## Young's modulus among crystals that contain sodium

Target: a Young's modulus of 42 GPa, within 7 GPa. Candidates: 13 crystals that contain sodium. Method: SevenNet-l3i5+D3(BJ) in SevenNet, one calculation at a time. The table lists the formation energy of each candidate. The values come from earlier calculations.

| candidate | structure | formation energy (eV/atom) |
|---|---|---|
| Na3SbTe4 | I-43m | -0.5613 |
| NaCaBO3 | C2/c | -2.6098 |
| NaYSn2O6 | P4/mmm | -2.0886 |
| NaLi7O4 | Cm | -1.8403 |
| NaNbO3 | R3c | -2.4571 |
| Na2SnO2 | P2_12_12_1 | -1.5115 |
| Na2La2Si3O10 | I4/mmm | -2.8155 |
| Na2PbO2 | P2_12_12_1 | -1.3424 |
| Na3Ag2Cl5 | C2/m | -1.3705 |
| Na2TaNbO6 | R3 | -2.5759 |
| Na2GeO2 | P2_12_12_1 | -1.5722 |
| Na2InH4BrO4 | P4/nmm | -1.3802 |
| KNaTa2O6 | P4/mmm | -2.7107 |

Earlier results for crystals that contain sodium show a trend. Those with a higher formation energy mostly have a lower Young's modulus. This guides the choice.

1. The first candidate is KNaTa2O6. Its Young's modulus comes out at 273 GPa.
2. Since the result is too high, the next candidate has a higher formation energy. This is Na3SbTe4, with -0.5613 eV/atom. Its result: 4 GPa.
3. Since the result is too low, the next candidate has a lower formation energy. This is Na2PbO2, with -1.3424 eV/atom. Its result: 42 GPa.

The tolerance is met, so this is the crystal we wanted.